## Selecting from crystals of space group I4_1/amd by minimum direct gap

Among 13 crystals of space group I4_1/amd, we seek one with a minimum direct gap of 4.284 eV (within 0.200 eV). Candidates are calculated singly, with HSE06 in VASP 6.6.1, until one meets this. The geometries were not relaxed with the method used here but beforehand with PBEsol.

The table below gives the mean atomic mass of each candidate, which is known in advance.

```
candidate,mean atomic mass (u)
SiGeO4,27.5
ScSbO4,38.5
ScAsO4,30.6
HfSnO4,60.2
SiO2,20.0
MgWO4,45.4
ScPO4,23.3
HfZnN2,68.0
ScNO4,20.5
ZrO2,41.1
CeO2,57.4
LuPO4,45.0
BiVO4,54.0
```

Since earlier results for crystals of space group I4_1/amd show the minimum direct gap mostly to be smaller when the mean atomic mass is higher, the candidates are chosen with this in mind. The first candidate is SiO2, whose minimum direct gap comes out as 8.928 eV. The result is above the target. We therefore move to a higher mean atomic mass and take HfSnO4 (60.2 u), which gives 4.182 eV. That matches the target, 4.284 eV, and the search ends here.